The aim is to locate the biaxial strain in the (0001) plane for which In2BiSb (R3m) has a strain normal to the plane of -0.4 %, accurate to 0.1 %, and UPET 0.3.1 calculations at the PET-OMAD-S level serve this purpose. Calculations are available only at -1.6, -0.8, +0.8 and +1.6 %, so the answer has to be drawn from these settings.

A calculation at +1.6 % provides the starting value of -1.0 %. The result so far was too low, and since a crystal that is stretched in a plane usually gets thinner across it, the next run used +0.8 %, which gave -0.5 %. This lies within the tolerance, and the search ended there.